The target is a Sommerfeld coefficient of 3.28 mJ/(K²·mol of atoms) for Al3Co4Ge (Pmmm), within 0.10 mJ/(K²·mol of atoms). To find the strain along [001] under uniaxial stress that gives it, runs with PBEsol+DMFT in w2dynamics 1.1.5 on the bands of Quantum ESPRESSO 7.5 were made. The crystal structures were relaxed with PBEsol before these calculations. DMFT describes the paramagnet at 600 K. Calculations can only be run at -3, -2, -1 and 0 %.

The search begins at -2 %, which gives 2.01 mJ/(K²·mol of atoms). With the value below the target and only one run so far, a second run at 0 % is needed. It yields 3.88 mJ/(K²·mol of atoms).

The last two runs, joined by a straight line, point to about -0.6 %. Taking the nearest setting, -1 %, gives 3.29 mJ/(K²·mol of atoms). That is close enough to 3.28 mJ/(K²·mol of atoms), so the search stops after three runs.